The share of Ga replaced by In at which AlGa3As2P2 (Pm) attains a specified lattice parameter c

For AlGa3As2P2 (Pm), the question is which share of Ga replaced by In yields a lattice parameter c of 6.875 Å, within 0.020 Å. The answer is sought through PBE calculations performed with VASP. Calculations are available only at the following settings: 0, 33.3, 66.7 and 100 %.

The first run, at 66.7 %, gives 7.152 Å.

This is too high. As a single run does not show which direction to take, a second run is made at 0 %. It gives 6.868 Å. The target is thereby reached within the tolerance, which ends the search after a total of two runs.